Using vdW-DF-cx in SIESTA, we search for the biaxial strain in the (010) plane at which the band gap of MgGeO3 (Cmcm) equals 2.041 eV within 0.030 eV. Calculations can be run at -2, -1, 0, +1 and +2 % and at no other settings.

We start at 0 % and obtain 2.271 eV. The value is too high. With one run the direction is unknown, so we try -1 %, which gives 2.420 eV.

A linear estimate from the last two runs puts the target near +1.5 %. We run at +2 %, the closest available setting, and get 1.951 eV. A straight line through the last two results meets the target at about +1.4 %, so we run at the nearest available setting, +1 %, and get 2.107 eV. Outcome: no suitable setting. The results for the neighbours +1 % and +2 % enclose 2.041 eV, both outside the tolerance. +1 % is closest, giving 2.107 eV. The line through both results meets the target at roughly +1.4 %.